Calculations (r2SCAN, VASP) are used to find at which strain along [001] under uniaxial stress the minimum direct gap of Sc4InN5 (Immm) equals 1.26 eV, to within 0.01 eV. The available settings are limited to -1.2, 0, +1.2 and +2.4 %.

A first run at +2.4 % gives 1.13 eV. Since the first run, at the outermost setting, came out too low, the search is confined to the settings on one side of it. The next run, at +1.2 %, gave 1.17 eV.

The last two runs, joined by a straight line, put the target near −1.5 %. At −1.2 %, the nearest available setting, 1.26 eV is obtained. The value is within the tolerance, and the search was stopped here, after three runs.